# W2Si3Ge (Amm2): finding the right biaxial strain in the (100) plane for a target strain normal to the plane

Take W2Si3Ge (Amm2). Which biaxial strain in the (100) plane gives it a strain normal to the plane of 0.863 %, to within 0.100 %? We'll find out by running PBEsol in VASP. We can't pick any setting we like. We can run at -3, -1.5, +1.5 and +3 %, and only there.

Start with +1.5 %. It comes out at -0.529 %. Our value is too low. Because a crystal that is stretched in a plane usually gets thinner across it, the next step is -1.5 %. It gives 0.537 %. Put a straight line through those two points. The target sits at roughly -2.4 %. We run -3 %, the nearest setting, and get 1.101 %. Look at -3 % and -1.5 %. They are next to each other, and 0.863 % lies between their results. But neither is within the tolerance. -3 % is closer, with 1.101 %. If we join the two results with a straight line, we reach 0.863 % at roughly -2.4 %.